Share of Se replaced by Te required for a given lattice parameter c of Cd4Se3S (Pmm2)

This section determines the share of Se replaced by Te required for Cd4Se3S (Pmm2) to reach a lattice parameter c of 5.95 Å within 0.01 Å. All runs were performed in VASP at the LDA level. Calculations are available only at 0, 33.3, 66.7 and 100 %.

Starting at 66.7 % gave 6.13 Å. Being above the target, this value calls for a second run to show which way to go. At 0 %, 5.95 Å was obtained. The target of 5.95 Å is thereby met within the tolerance, and the search was stopped.